**Search over pressure for a prescribed lattice parameter a in Cu3SbP (P-6m2)**

Target: a lattice parameter a of 3.91 Å (tolerance 0.01 Å) for Cu3SbP (P-6m2), adjusted through the pressure. Method: PET-OMat-S, UPET 0.3.1. Calculations are available only at 0, 5, 10 and 15 GPa.

At 0 GPa, the first calculation yields 4.01 Å. The value obtained so far is too high, and pressure usually shortens the lattice parameters. The search therefore moved to 5 GPa, where the result is 3.92 Å. The deviation from the target of 3.91 Å is within the tolerance, and the search ends after two runs.